Searching over the thickness of a film with (010) faces for a wanted electron affinity in ScAlN2 (Pna2_1)

The question is at what thickness of a film with (010) faces the electron affinity of ScAlN2 (Pna2_1) equals 1.897 eV, give or take 0.010 eV. Each run is an r2SCAN+rVV10 calculation in the unnamed code. The choice is limited to 3.4, 6.8, 10.3 and 13.7 Å. Settings in between can't be run.

Run one is at 10.3 Å and yields 1.822 eV.

The value is below the target. To see which way the setting acts, we try 6.8 Å and get 1.891 eV. That is within the tolerance, so the search stops here.